Goal: a density of 4.03 g/cm³ ± 0.01 g/cm³ for LiBSe2 (P3m1), by varying the biaxial strain in the (0001) plane. Calculations: revPBE+D3(BJ), CP2K. Runs are possible only at -1.5, 0, +1.5 and +3 %.

At 0 %: 4.22 g/cm³. Value too high. Since stretching a crystal usually lowers its density, next: +3 %, giving 4.03 g/cm³. The target of 4.03 g/cm³ is met within the tolerance, and the search stops here.